Screening crystals that contain hafnium by maximum zone-centre phonon frequency without LO shift

Among 14 crystals that contain hafnium, we looked for one with a maximum zone-centre phonon frequency without LO shift of 374 cm⁻¹, allowing 20 cm⁻¹, and evaluated the candidates one by one with PBE in the unnamed plane-wave code. Earlier calculations provide the volume per atom for the candidates, as summarised in the table.

\begin{tabular}{lr}
\hline
candidate & volume per atom (Å³) \\
\hline
ZrHfO4 (P2/c) & 14.5 \\
Rb2HfCl6 (Fm-3m) & 31.7 \\
Zr2HfTiSe8 (P-4m2) & 23.5 \\
Hf2Cu (I4/mmm) & 18.9 \\
ZrHfZn2O6 (Fm-3m) & 13.8 \\
Hf3TiO8 (I-42m) & 11.2 \\
SrCaHf2O6 (Pmm2) & 14.3 \\
HfGeO4 (I4\_1md) & 11.4 \\
HfTi2VO8 (Pmmm) & 11.1 \\
HfO2 (P2\_1/c) & 11.8 \\
SrCaHf2O6 (P4/mmm) & 14.1 \\
Zr3HfS8 (P-4m2) & 20.8 \\
HfS2 (P2\_1/c) & 20.5 \\
Hf3Ge2 (P6\_3/mmc) & 22.6 \\
\hline
\end{tabular}

Earlier results for crystals that contain hafnium show that those with a larger volume per atom mostly have a lower maximum zone-centre phonon frequency without LO shift, which guides the choice among these candidates.

The first candidate is HfO2, whose maximum zone-centre phonon frequency without LO shift comes out as 740 cm⁻¹.

Too high, so a larger volume per atom was needed next. HfS2, with a volume per atom of 20.5 Å³, yields 392 cm⁻¹.

The target, 374 cm⁻¹, is thus matched within the tolerance, and the search ends with this crystal after two runs.